**Finding the biaxial strain in the (0001) plane that gives InAgO2 (R-3m) a chosen elastic constant C33**

Here we search for the biaxial strain in the (0001) plane that brings the elastic constant C33 of InAgO2 (R-3m) to 306.8 GPa, to within 1.0 GPa. Each trial is a calculation with PBEsol in Quantum ESPRESSO. Only -0.5, 0, +0.5 and +1 % are available as settings for the runs, and any answer must be chosen from among them.

The first run is made at 0 % and gives a value of 320.8 GPa.
That lies above the target, and one run alone cannot tell us the direction. A second run at -0.5 % gives 327.8 GPa.
From a linear estimate based on the latest two runs, the target should be reached at about +1.00 %. We choose +1 % as the nearest setting and obtain 307.3 GPa.
This is close enough to 306.8 GPa to count as a match, so no further runs are needed. In total we made three runs.